Goal: find which of 14 films with (100) faces that contain tellurium has an electron affinity of 3.298 eV, within 0.050 eV. We calculate the electron affinity one candidate at a time with HSE06@PBE in GPAW 26.7.0. We take structures that were relaxed beforehand with r2SCAN, not with the method of these calculations.

Below, the table gives each candidate with its band gap from earlier calculations.

| candidate | crystal structure | film | band gap (eV) |
|---|---|---|---|
| BaTeS2(100) | P-42_1m | 10.8 Å | 1.840 |
| GaTlTe2(100) | I4/mcm | 4.2 Å | 1.293 |
| Cd6TeS5(100) | C2 | 12.6 Å | 2.046 |
| Ga2Te5(100) | I4/m | 11.8 Å | 1.714 |
| Mg2Cd2HgTeSe4(100) | C2 | 4.8 Å | 2.100 |
| MgZn2Te3(100) | Imm2 | 4.4 Å | 3.375 |
| InTlTe2(100) | I4/mcm | 12.6 Å | 1.301 |
| MgHg2Te3(100) | I-4m2 | 4.6 Å | 2.167 |
| ZnCdHgTe3(100) | Imm2 | 4.5 Å | 2.325 |
| ZnCd2Te3(100) | Imm2 | 4.5 Å | 2.809 |
| Zn3TeSeS(100) | Imm2 | 4.0 Å | 2.822 |
| Pb4TeSeS2(100) | C2/m | 21.1 Å | 1.043 |
| Cd3TeSeS(100) | Imm2 | 8.7 Å | 1.883 |
| Cd2TeSe(100) | Pmn2_1 | 8.9 Å | 2.067 |

The choice follows a trend from earlier results: in films with (100) faces that contain tellurium, the band gap and electron affinity mostly move in opposite directions, so a larger band gap points to a smaller electron affinity.

Starting candidate ZnCd2Te3(100). Result: 3.040 eV.

Below target, so a smaller band gap is next: ZnCdHgTe3(100) (2.325 eV) gives 3.263 eV.

That matches 3.298 eV, and the search ends with this crystal after two runs.